Finding the pressure that gives Ti4CN3 (Pmmm) a set lattice parameter c

Tblite 0.8.0 calculations with GFN1-xTB guide the search. The target is a lattice parameter c of 11.9022 Å for Ti4CN3 (Pmmm), within 0.0090 Å. We vary the pressure. We can run the calculation only at 0, 3, 6, 9 and 12 GPa.

The first run, at 0 GPa, gives 11.9466 Å. Here pressure usually shortens the lattice parameters. Our result is too high, so 3 GPa is the sensible next step. It yields 11.8963 Å. That is close enough to 11.9022 Å, and we stop here after two runs. The runs bracket the target. Interpolation places exactly 11.9022 Å near 2.65 GPa.